This search looked for the biaxial strain in the (0001) plane that gave In2SeS (P-6m2) an effective hole mass of 0.329 mₑ, within 0.007 mₑ. The effective hole mass was calculated with r2SCAN+rVV10, using VASP. We were able to run the calculations at -2, -1, 0 and +2 % and at no other settings.

A first run was made at 0 %. It gave 0.274 mₑ. The value was below the target. Since one run could not show the direction, a second run was made at -2 %, which gave 0.333 mₑ. This met the target: at -2 %, the value was 0.333 mₑ, after two runs in total.